### Matching a wanted minimum direct gap within crystals of four elements

To find which of 9 crystals of four elements reaches a minimum direct gap of 0.553 eV within 0.030 eV, the candidates are calculated in turn with PBE+D2 in Quantum ESPRESSO. Before these calculations, the structures had been relaxed with a different method, rev-vdW-DF2.

For all candidates, the mean atomic mass is available before the search begins. The values are as follows.

| candidate | structure | mean atomic mass (u) |
|---|---|---|
| AlInTeSe | P3m1 | 87.1 |
| Ge2Sn2Te3Se | Pm | 105.6 |
| GeSnPCl | Pmn2_1 | 64.4 |
| ScGe2SbTe5 | P3m1 | 105.6 |
| ScGe2SbS5 | P3m1 | 52.5 |
| CdSnP2S6 | R-3 | 48.5 |
| Ge4TeSe2S | Pm | 76.0 |
| GeSnTeSe | Pm | 99.5 |
| AlGaBN3 | P3m1 | 24.9 |

Earlier results for crystals of four elements show that those with a higher mean atomic mass mostly have a smaller minimum direct gap. The next candidate is chosen with this in mind.

Starting with CdSnP2S6, the calculated minimum direct gap is 1.453 eV.

The result is above the target. The search therefore moves to a crystal with a higher mean atomic mass, ScGe2SbTe5 (105.6 u), which gives 0.389 eV.

From the last two points, a straight line predicts a mean atomic mass of roughly 96.8 u. The nearest remaining crystal is GeSnTeSe, with 99.5 u. It yields 0.569 eV.

This value matches 0.553 eV within the tolerance, so this crystal is the one that was looked for.